### Screening crystals of space group R3 that contain oxygen by minimum direct gap

The task is to find which of 15 crystals of space group R3 that contain oxygen comes to a minimum direct gap of 4.840 eV, allowing 0.100 eV. The candidates are calculated with r2SCAN in GPAW 26.7.0, one at a time. For the relaxation of the crystal structures, PBE was used, a different method from the one behind these values. For every candidate, the mean atomic mass is already available, as shown below.

```
candidate,mean atomic mass (u)
Cd2SiGeO6,42
Sc2AlGaO6,28
Mg2SiSnO6,29
ScAl2GaO6,26
GaIn2BiO6,60
AlIn3O6,47
AlGa3O6,33
Cd2GeSnO6,51
NaH6SeO6F,15
LuSc2AlO6,39
Al3BiO6,39
CaSc2SnO6,34
ScAlInBiO6,49
La2LuAlO6,58
Sc3AlO6,26
```

For crystals of space group R3 that contain oxygen, previous calculations suggest that a higher mean atomic mass usually goes together with a smaller value of the minimum direct gap. The search made use of this trend.

AlGa3O6 is calculated first, with a result of 3.859 eV. This is too low, so the next candidate has a lower mean atomic mass: ScAl2GaO6, with 26 u. It gives 4.879 eV. With this value inside the tolerance, this crystal is the one that was looked for.